Calculations with HSE06@PBE in GPAW are used to find the pressure at which the band gap of InI (Cmcm) equals 1.05 eV within 0.05 eV. The crystal structures were relaxed beforehand with r2SCAN. The available settings are 0, 1.5, 3 and 6 GPa. No other setting can be run.

The first run, at 6 GPa, gives 0.63 eV. The search began at the limit of the available settings, and the result there was too low. With only one direction left open, the next run took 1.5 GPa and returned 1.31 eV.

By a straight line through the last two runs, the target lies at about 3.2 GPa. Taking the nearest setting, 3 GPa, the result is 1.02 eV. Since the result is within the tolerance, the search ends.